The question here is which of 11 crystals with the wurtzite structure has a minimum direct gap of 9.7 eV, within 0.2 eV. The minimum direct gap is calculated for one candidate at a time with HSE06@PBE in GPAW. Before these calculations, the crystal structures had been relaxed with a different method, PBE.

The mean atomic mass of every candidate is already known and is listed in the table below.

```
candidate  mean atomic mass (u)
BP                           21
LiF                          13
MgS                          28
BeSe                         44
SiSn                         73
BeS                          21
CdS                          72
ZnS                          49
LiBr                         43
MgSe                         52
CdSe                         96
```

Among crystals with the wurtzite structure, earlier results show that those with a higher mean atomic mass mostly have a smaller minimum direct gap. This guides the choice of the next candidate.

The first candidate is MgS, whose minimum direct gap comes out as 4.4 eV.

Since the result lies below the target, a crystal with a lower mean atomic mass is taken next: LiF, at 13 u, which gives 9.7 eV.

This crystal is therefore the one the search was looking for, and the search ends after two runs.